We are given 12 crystals that contain tin. We look for one whose maximum zone-centre phonon frequency without LO shift equals 235.4 cm⁻¹ to within 10.0 cm⁻¹. Each candidate is calculated separately with LDA in CP2K 2026.2. We already know the volume per atom for every candidate from earlier calculations. They are collected in the following table.

```
candidate                  volume per atom (Å³)
GeSn2C (P3m1)                             20.76
Si7Sn (Pm)                                20.98
Si5Ge3Sn2 (R3m)                           22.46
MoSnS4 (P-6m2)                            18.76
ZrSnSe2S2 (P2/m)                          22.98
SiSnC (C2/m)                              16.43
SnPbO3 (cubic perovskite)                 13.03
Cu2ZnSnS4 (I-42m)                         18.88
SiSn (zinc blende)                        25.88
Zr2TiSnS8 (P2/m)                          20.20
ZnSnO2 (I4mm)                             15.43
GeSn (wurtzite)                           27.22
```

Among crystals that contain tin, a larger volume per atom mostly goes with a lower maximum zone-centre phonon frequency without LO shift. This is known from earlier results. It helps us choose the next candidate.

First we take SnPbO3. Its maximum zone-centre phonon frequency without LO shift is 678.3 cm⁻¹. We are above the target. We therefore move to a larger volume per atom. The candidate ZrSnSe2S2 has 22.98 Å³ and gives 309.3 cm⁻¹. A straight line through the last two results puts the target at a volume per atom of about 24.97 Å³. Of the remaining crystals, SiSn comes nearest, with 25.88 Å³. It gives 357.8 cm⁻¹. This is unexpected. The result for SiSn is further from the target, although its volume per atom pointed the other way. Other factors besides the volume per atom must matter. We carry on. We are above the target. We therefore move to a larger volume per atom. The candidate GeSn has 27.22 Å³ and gives 240.4 cm⁻¹. The tolerance is met. We have found the crystal after four runs.